Which of 11 crystals that contain tin has a minimum direct gap of 1.228 eV, within 0.100 eV? The minimum direct gap is calculated for one candidate at a time with r2SCAN in VASP 6.6.1.

Earlier calculations give the formation energy of each candidate, as listed below.

| candidate | structure | formation energy (eV/atom) |
|---|---|---|
| Si2GeSnO8 | Pm | −2.292 |
| SrCaHfSnO6 | F-43m | −3.056 |
| BeCdSn2P4 | I-4 | −0.206 |
| CsLiSn4Cl10 | I422 | −1.347 |
| HfSi2SnO8 | Cmmm | −2.739 |
| Si5Ge5Sn2 | Cm | 0.094 |
| SnO2 | P6_222 | −1.388 |
| Si5SnC6 | C2 | −0.132 |
| Cs2CdSnBr2Cl4 | I4/mmm | −1.638 |
| Si11Sn | Cm | 0.153 |
| Si2GeSnO8 | P-1 | −2.320 |

Among crystals that contain tin, a higher formation energy has mostly gone with a smaller minimum direct gap in earlier results, and the search uses this as a guide.

For the first candidate, HfSi2SnO8, the result is 3.647 eV. The result is above the target. The next candidate, BeCdSn2P4, has a higher formation energy of −0.206 eV/atom and gives 1.184 eV. This crystal is the one that was looked for, so the search ends after two runs.